The target is a maximum zone-centre phonon frequency without LO shift of 291.92 cm⁻¹ ± 3.00 cm⁻¹ for NaSr2SiI (P4mm). The strain along [001] under uniaxial stress is varied, and each setting is evaluated with PBEsol in SIESTA. Only the settings -2, -1, 0, +1 and +2 % can be used for the runs.

Starting at +1 % gave 282.28 cm⁻¹. Being below the target, this value calls for a second run to show which way to go. At -1 %, 307.77 cm⁻¹ was obtained. From a straight line through the last two points, the target is expected at approximately +0.2 %, so the nearest available setting, 0 %, was used next, giving 293.11 cm⁻¹. This is within the tolerance of the target, and the search was ended after three runs.